## Crystals of space group Pmmm: screening for a given density of states near the Fermi level

The question is which of 8 crystals of space group Pmmm has a density of states near the Fermi level of 0.29 states/eV per atom, within 0.01 states/eV per atom. I calculated candidates one at a time using AM05 in SIESTA 5.4.2.

The table below gives the mean nearest-neighbour distance of each candidate, taken from earlier calculations.

```
candidate   mean nearest-neighbour distance (Å)
Hf2TiNbN4                                2.1872
LiLaCdSb2                                2.9998
ZrHf3N4                                  2.2443
Hf3TiN4                                  2.2041
TiNbMo2N4                                2.1256
ZrTiH2                                   1.9072
Zr2TiNbN4                                2.2024
Mg2Cd2TeS3                               2.6955
```

The choice follows a trend seen earlier among crystals of space group Pmmm, where a larger mean nearest-neighbour distance mostly goes with a lower density of states near the Fermi level.

For Hf3TiN4, the first one I calculated, the density of states near the Fermi level is 0.34 states/eV per atom. Above the target, so I went to a larger mean nearest-neighbour distance. ZrHf3N4 (2.2443 Å) gives 0.29 states/eV per atom. This crystal is the match, and the search is finished after two runs.